## Finding the biaxial strain in the (0001) plane that gives AlIn5As6 (P3m1) its desired mean nearest-neighbour distance

The aim here is to find the biaxial strain in the (0001) plane at which AlIn5As6 (P3m1) attains a mean nearest-neighbour distance of 2.5624 Å, to within 0.0020 Å. The answer comes from calculations with LDA, run in VASP. Calculations are available only at the following settings: -2.25, -1.5, -0.75 and 0 %.

At −2.25 %, the starting point, the calculation returns 2.5417 Å. It is well established that stretching a crystal usually moves its atoms apart. As the current result was too low, the setting −1.5 % was the sensible next choice, and it returned 2.5501 Å.

A straight line through the last two runs reaches the target at about −0.40 %. The nearest available setting is −0.75 %, which gives 2.5586 Å. The last step went the right way but not far enough, so the next run is at 0 %, further on. It gives 2.5677 Å. The search ended without a match. The target of 2.5624 Å falls between the results for the adjacent settings −0.75 % and 0 %, but both miss it by more than the tolerance allows. The nearest result came from −0.75 %, with 2.5586 Å. Interpolating linearly between the two suggests the target would be reached at about −0.44 %.